### VPb2BiO6 (P4/mmm): adjusting pressure to reach a target volume per atom

We look for the pressure that brings the volume per atom of VPb2BiO6 (P4/mmm) to 14.74 Å³, within 0.03 Å³, calculating each setting with PET-OMat-S in UPET. The settings available for the runs are 0, 2, 4 and 6 GPa, and no others.

The search opens with a run at 6 GPa, which gives 14.07 Å³. Our value is too low, and pressure lowers the volume per atom. The search therefore moves to 2 GPa, where we get 14.50 Å³. Following a straight line through the two latest results, the target should lie near -0.2 GPa. The run at 0 GPa, the nearest setting, gives 14.75 Å³. The value lies within the tolerance of the target, so no further runs are needed.